On the choice of biaxial strain in the (100) plane that gives MgTiCu2O4 (C2/m) a desired effective electron mass

We ask what biaxial strain in the (100) plane brings the effective electron mass of MgTiCu2O4 (C2/m) to 0.916 mₑ, allowing a deviation of 0.010 mₑ. The answer is sought through calculations with PBE in GPAW 26.7.0. The search is confined to the settings 0, +1, +2 and +3 %, since these are the only ones at which a run can be made.

The search opens with a run at 0 %, which gives 0.826 mₑ.
The search began at an end of the available settings, where the result proved too low. With every remaining option on the opposite side, the natural next step was +2 %, and it produced 0.954 mₑ.
The last two runs, joined by a straight line, suggest that the target is reached at about +1.4 %. We therefore take +1 %, the nearest setting, and obtain 0.886 mₑ.
The search ends without a setting that meets the tolerance. The neighbouring settings +1 % and +2 % give results on either side of 0.916 mₑ, but neither lies close enough to it. The nearer of the two is +1 %, with 0.886 mₑ, and a straight line between the two results reaches 0.916 mₑ at about +1.4 %.